At which share of Se replaced by Te does the density of Ga3InSeS3 (P3m1) come to 4.43 g/cm³, give or take 0.01 g/cm³? We answer this with MACE-MPA-0+D3(BJ) runs in MACE. The available settings are limited to 0, 33.3, 66.7 and 100 %, and the answer must be sought among these.

Run 1 at 100 % gives 4.50 g/cm³. Since the first run already used an extreme setting and its value was too high, the search can only move one way. 33.3 % is next and gives 4.37 g/cm³.

Going by a linear estimate, about 64 %. The nearest setting is 66.7 %, giving 4.43 g/cm³. That is within the tolerance, so the search stops here after three runs.